**Target defect formation energy in hafnium interstitials**

Using PET-OMat-S in UPET, the defect formation energy is calculated for candidates from 13 hafnium interstitials in turn until one lies within 0.30 eV of 3.87 eV.

The maximum shift of a host atom of each candidate is known from earlier calculations and is listed below.

| candidate | crystal structure | defect | max. shift of a host atom (Å) |
|---|---|---|---|
| HfPtSi | Pnma | Hf interstitial, cell of 25 atoms | 2.07 |
| HfGe2 | Cmcm | Hf interstitial, cell of 31 atoms | 0.52 |
| Hf2TiNiSi8 | Pm | Hf interstitial, cell of 25 atoms | 1.35 |
| HfH2 | I4/mmm | Hf interstitial, cell of 25 atoms | 1.08 |
| ZrHf4C5 | C2/m | Hf interstitial, cell of 31 atoms | 0.51 |
| ZrHfC2 | R-3m | Hf interstitial, cell of 29 atoms | 0.46 |
| Ba2ZrHfO6 | Fm-3m | Hf interstitial, cell of 41 atoms | 0.60 |
| HfAgGe | I4/mmm | Hf interstitial, cell of 31 atoms | 3.44 |
| HfPtBi | I4mm | Hf interstitial, cell of 28 atoms | 1.64 |
| Zr4HfC2N3 | R-3m | Hf interstitial, cell of 31 atoms | 0.65 |
| Hf | fcc | Hf interstitial, cell of 28 atoms | 1.26 |
| YZr2Hf | P3m1 | Hf interstitial, cell of 49 atoms | 2.34 |
| ZrHfCN | R3m | Hf interstitial, cell of 29 atoms | 0.52 |

The candidates are hafnium interstitials. For such hafnium interstitials, earlier results link a larger maximum shift of a host atom with a lower defect formation energy in most cases. The choice relies on this link. For the first candidate, the Hf interstitial in Hf2TiNiSi8, the defect formation energy comes out as 2.08 eV. The result is too low, so the next candidate has a smaller maximum shift of a host atom: the Hf interstitial in HfH2, at 1.08 Å. It gives 9.97 eV. Joining the two most recent results by a straight line indicates a maximum shift of a host atom of about 1.29 Å. Among those left, the Hf interstitial in Hf (1.26 Å) lies nearest and gives 3.86 eV. This crystal meets the target, which ends the search.